### Share of Cl replaced by Br needed to reach a target density for CuCl (zinc blende)

At which share of Cl replaced by Br does the density of CuCl (zinc blende) reach 4.4 g/cm³, within 0.1 g/cm³? Calculations with PBEsol in VASP answer this. At settings other than 0, 25, 50, 75 and 100 %, no runs can be done.

At 50 %, the first run gives 5.0 g/cm³. With the value above target and no direction yet known, a run at 75 % follows and yields 5.2 g/cm³. Since the last step moved away from the target, the next run is at 25 % on the other side, giving 4.7 g/cm³. That step went the right way but not far enough, so 0 % is next. It gives 4.4 g/cm³. This falls within the tolerance, so the search for 4.4 g/cm³ ends with four runs.